# Exercise: choosing among crystals that contain mercury by formation energy

Task: search 14 crystals that contain mercury for a formation energy of -0.9547 eV/atom within 0.0300 eV/atom, running r2SCAN+D3(BJ) in GPAW for one candidate at a time.

From earlier calculations, the candidates have the following values of volume per atom.

| candidate | structure | volume per atom (Å³) |
|---|---|---|
| HgPSe3 | C2/c | 25.4 |
| Zn2HgS3 | P3m1 | 21.2 |
| HgSnSe2 | R3m | 30.1 |
| HgCl | I4/mmm | 27.1 |
| HgF | zinc blende | 21.4 |
| Ga4Hg4Se7S | P3m1 | 24.9 |
| Hg3Bi2S2Cl8 | C2/m | 26.6 |
| CdHgSeS | P3m1 | 27.1 |
| ZnHgSeS | P3m1 | 24.0 |
| Hg2SO4 | P2/c | 16.7 |
| HgCdTe2 | P-4m2 | 34.6 |
| Hg2ICl | I4mm | 31.8 |
| HgI | I4/mmm | 35.7 |
| HgF | rock salt | 17.5 |

Use the trend found earlier for crystals that contain mercury: a larger volume per atom mostly means a higher formation energy. The first candidate is CdHgSeS, with a formation energy of -0.5149 eV/atom. Too high, so the next pick has a smaller volume per atom: Hg2SO4, 16.7 Å³, giving -1.0725 eV/atom. By a straight line through the last two points, the target needs a volume per atom near 18.9 Å³. HgF (rock salt), with 17.5 Å³, is closest among the rest and yields -0.9618 eV/atom. This crystal meets the tolerance and ends the search.